# Screening crystals that contain fluorine for a given band gap on the k-point mesh

Among 11 crystals that contain fluorine, which one has a band gap on the k-point mesh of 3.41 eV, within 0.10 eV? PBE+U calculations in VASP 6.6.1 are run for one candidate at a time. Gaps under 0.1 eV are given as zero.

Formation energy for each candidate, from earlier calculations:

<table>
<tr><th>candidate</th><th>structure</th><th>formation energy (eV/atom)</th></tr>
<tr><td>LiNi2PbF9</td><td>C2/c</td><td>-2.30</td></tr>
<tr><td>RbCd3CoF9</td><td>Cc</td><td>-2.44</td></tr>
<tr><td>CsCo4Ag3F12</td><td>Amm2</td><td>-2.04</td></tr>
<tr><td>BaLiVF6</td><td>P-31c</td><td>-3.59</td></tr>
<tr><td>MnCu4F7</td><td>F-43m</td><td>-1.76</td></tr>
<tr><td>ZrInNiF7</td><td>Cmcm</td><td>-3.13</td></tr>
<tr><td>CsFeF3</td><td>P6_3/mmc</td><td>-2.77</td></tr>
<tr><td>RbK2NiF6</td><td>I4/m</td><td>-2.63</td></tr>
<tr><td>Cs2MgCoF6</td><td>P4/mmm</td><td>-3.01</td></tr>
<tr><td>CsCrPdF6</td><td>Imma</td><td>-2.56</td></tr>
<tr><td>Li3VF6</td><td>P2_1/c</td><td>-3.21</td></tr>
</table>

For crystals that contain fluorine, earlier results indicate that the band gap on the k-point mesh is mostly smaller where the formation energy is higher. The search uses this to decide which candidate to try.

The search starts with CsCo4Ag3F12. The result is 2.09 eV.

Below the target. A lower formation energy is needed, so RbK2NiF6 comes next, with -2.63 eV/atom. Its result is 2.37 eV.

That is too low. So the next candidate has a lower formation energy: ZrInNiF7, with -3.13 eV/atom. It gives 3.45 eV.

This is the crystal searched for. The search ends.